# Screening crystals that contain cadmium for a set value of maximum zone-centre phonon frequency without LO shift

Goal: find which of 10 crystals that contain cadmium has a maximum zone-centre phonon frequency without LO shift of 191.36 cm⁻¹, within 20.00 cm⁻¹. Candidates are calculated one at a time with r2SCAN in VASP. The candidates and their known mean atomic masses are listed below.

| candidate | mean atomic mass (u) |
|---|---|
| MgCdO2 (R3m) | 42.2 |
| Cd4Te3S (Pmm2) | 108.1 |
| CdSiSbN (P3m1) | 69.1 |
| CdCuAgSiSe4 (I-4) | 78.5 |
| CdPbTe2 (R-3m) | 143.7 |
| CdGeSe2 (P4/mmm) | 85.7 |
| Cd3TeS2 (I-4m2) | 88.2 |
| Cd2HgTe3 (I-4m2) | 134.7 |
| Cd4TeS3 (P-4m2) | 84.2 |
| Hf2Cd (I4/mmm) | 156.5 |

Earlier results for crystals that contain cadmium show that those with a higher mean atomic mass mostly have a lower maximum zone-centre phonon frequency without LO shift. This guides the choice. The first calculation, for CdCuAgSiSe4, gives 401.26 cm⁻¹. Too high. We move to a higher mean atomic mass and take Cd4Te3S (108.1 u), which gives 253.46 cm⁻¹. Since the value is too high, we pick Cd2HgTe3, whose mean atomic mass is higher at 134.7 u. The result is 147.18 cm⁻¹. With all three runs done, the search has not reached its target of 191.36 cm⁻¹. The mean atomic mass sought should fall between 108.1 u and 134.7 u, as the results and the search rule indicate, but the untried candidates all lie outside that range. The closest value, 147.18 cm⁻¹, belongs to Cd2HgTe3.